At which biaxial strain in the (0001) plane does the volume per atom of Li2TaNbO6 (R3) come to 10.94 Å³, within 0.02 Å³? Calculations with LAK in VASP 6.6.1 answer this. Only the settings 0, +0.8, +1.6 and +2.4 % can be run.

At +0.8 %, the first result is 10.98 Å³.

Value so far: too high. Known behaviour: stretching a crystal usually gives it more volume. Next setting: 0 %, result 10.86 Å³.

The results for the adjacent settings 0 % and +0.8 % enclose 10.94 Å³, yet each lies outside the tolerance. The closest result belongs to +0.8 % and amounts to 10.98 Å³. Joining the two results by a straight line gives an estimate of about +0.53 % for the target.